Locating the uniaxial strain along z at which TiC (rock salt) attains a given volume per atom

We seek the uniaxial strain along z at which the volume per atom of TiC (rock salt) equals 9.72 Å³ to within 0.01 Å³. The calculations use PBEsol as implemented in the unnamed plane-wave code. Runs are limited to -1.73, -0.92, -0.62 and 0 %, and no intermediate settings are available.

A first calculation is made at 0 % and gives 9.89 Å³. Physically, stretching a crystal usually gives it more volume. As the value so far is too high, the next run was made with −0.62 %, which yields 9.83 Å³.

A straight line through the last two runs reaches the target at about −1.76 %. The nearest available setting is −1.73 %, which gives 9.72 Å³. With this, the target of 9.72 Å³ is met within the tolerance, and the search stops here.